This search looks for a density of 5.306 g/cm³, within 0.200 g/cm³, among 13 crystals that contain titanium. Each candidate is calculated in turn with MACE-MPA-0 in MACE 0.3.16. The table below lists the known mean atomic mass of each candidate.

```
candidate    structure  mean atomic mass (u)
TiTaNbN3          I4mm                    61
Zr2TiPb3O9        Amm2                    66
Ti6Si2B          P-62m                    39
TiAl6Mo         P4/mmm                    38
HfTiCo4Ge4        Cmmm                    75
Ti3W2Si3      P6_3/mcm                    74
Ti3MoSi4            Pm                    44
Ba4Ti3SnO12        R3m                    50
TiS          rock salt                    40
SrTiO3          P4/mbm                    37
Ti2SiPbO6       P4/mmm                    43
Ti3Ta2CuRu4       P4mm                    97
TiTaCo6         P4/mmm                    73
```

In earlier results for crystals that contain titanium, a higher mean atomic mass usually accompanies a higher density. Candidates are chosen with this in mind.

The search begins with Ti3Ta2CuRu4. Its density is 10.740 g/cm³. This exceeds the target. The next candidate has a lower mean atomic mass. We choose Ba4Ti3SnO12, with 50 u, which yields 6.067 g/cm³. A linear estimate from the last two results suggests a mean atomic mass near 42 u. The closest remaining candidate is Ti2SiPbO6, with 43 u. Its result is 5.856 g/cm³. The result is too high. We therefore pick a crystal with a lower mean atomic mass: Ti6Si2B, at 39 u. It gives 4.468 g/cm³. By a linear estimate, the target corresponds to a mean atomic mass of about 41 u. TiS, at 40 u, is the nearest remaining choice. It yields 4.560 g/cm³. A total of five runs did not yield the wanted crystal. The search rule, together with these results, points to a mean atomic mass between 40 u and 43 u. None of the untried candidates has a mean atomic mass within these bounds. The result closest to the target was that of Ti2SiPbO6, at 5.856 g/cm³.